From a set of 8 crystals that contain selenium, a crystal with a minimum direct gap of 1.06 eV (tolerance 0.05 eV) is sought. The calculations are carried out with HSEsol in VASP 6.6.1, for one candidate at a time. The calculations start from structures that had already been relaxed at the PBE+D3(BJ) level.

The mean atomic mass of each candidate is already known and is listed below.

\begin{tabular}{lr}
\hline
candidate & mean atomic mass (u) \\
\hline
GeSn2Se6 (P-31m) & 87.10 \\
GeAsSe (Pnna) & 75.51 \\
InSb3Te3Se3 (Cm) & 109.98 \\
WMoSe2S2 (P-6m2) & 83.64 \\
PtSnSe2S2 (Pm) & 89.31 \\
Al2TeSe (R3m) & 65.13 \\
As2Se3 (P2\_1/c) & 77.35 \\
Bi3SbTe4Se2 (Cm) & 141.70 \\
\hline
\end{tabular}

In earlier results for crystals that contain selenium, those with a higher mean atomic mass have, for the most part, a smaller minimum direct gap. The selection of candidates takes this into account.

1. The initial calculation, for As2Se3, returns 1.80 eV.
2. With the value too high, PtSnSe2S2 is chosen next for its higher mean atomic mass of 89.31 u. The calculation returns 1.08 eV.

This crystal therefore meets the target of 1.06 eV within the tolerance and is the one sought.